Target substitution energy: a search across gallium-doped crystals

I looked for a crystal among 8 gallium-doped crystals with a substitution energy of 1.11 eV, within 0.06 eV, calculating the substitution energy for one candidate at a time with PBEsol in the unnamed plane-wave code. From earlier calculations, I have the following values of change in volume per atom for the candidates.

| candidate | crystal structure | defect | change in volume (%) |
|---|---|---|---|
| W2B | I4/mcm | Ga-doped, cell of 24 atoms | 2.998 |
| ZnBeTe2 | I-42d | Ga-doped, cell of 32 atoms | 1.037 |
| TiAl4Mo | Amm2 | Ga-doped, cell of 36 atoms | -0.068 |
| InAs | wurtzite | Ga-doped, cell of 36 atoms | -1.149 |
| Ti2InN | P6_3/mmc | Ga-doped, cell of 32 atoms | -1.157 |
| FeCo3 | P-6m2 | Ga-doped, cell of 36 atoms | 0.579 |
| SiSn2Pb | P2_1/m | Ga-doped, cell of 32 atoms | -2.165 |
| ThNi2Ge2 | I4/mmm | Ga-doped, +0.75% biaxial strain in the (001) plane, cell of 25 atoms | -0.027 |

I picked the next candidate using a trend seen in earlier results for gallium-doped crystals, where those with a larger change in volume per atom mostly also have a higher substitution energy.

1. Starting with Ga-doped Ti2InN, I obtain -0.37 eV.
2. To raise the result, I turned to Ga-doped ZnBeTe2, which has a larger change in volume per atom of 1.037 %. Its result is 1.10 eV.

That is within the tolerance of the target, and I stopped the search at this crystal.